Which of these 14 crystals that contain phosphorus has a longitudinal speed of sound of 7.8 km/s, within 0.1 km/s? We find out by calculating one candidate after another with PBEsol in SIESTA. Here is the volume per atom of each candidate, known from earlier calculations:

| candidate | volume per atom (Å³) |
|---|---|
| SnP (I4mm) | 22.0 |
| AlTlAsP (R3m) | 25.3 |
| Mg6AsP3 (R-3m) | 22.3 |
| BaSrPCl (P4/mmm) | 30.4 |
| Al3SbP2 (P3m1) | 23.5 |
| KSnP (P6_3mc) | 29.2 |
| Al2AsP (R3m) | 22.0 |
| Al3As2P (P3m1) | 22.3 |
| Li4Zn4SbP3 (P-43m) | 16.7 |
| WP (WC type) | 14.4 |
| AlP (zinc blende) | 20.8 |
| AlGa2SbP2 (P3m1) | 23.2 |
| In3As2P (I-4m2) | 27.7 |
| GaBP2 (P-4m2) | 15.7 |

Earlier results for crystals that contain phosphorus show that those with a larger volume per atom mostly have a lower longitudinal speed of sound. That guides the choice here.

We start with KSnP, which gives 4.1 km/s. The value falls short. A smaller volume per atom should help, so GaBP2, at 15.7 Å³. It gives 7.8 km/s. So this is the crystal we were looking for.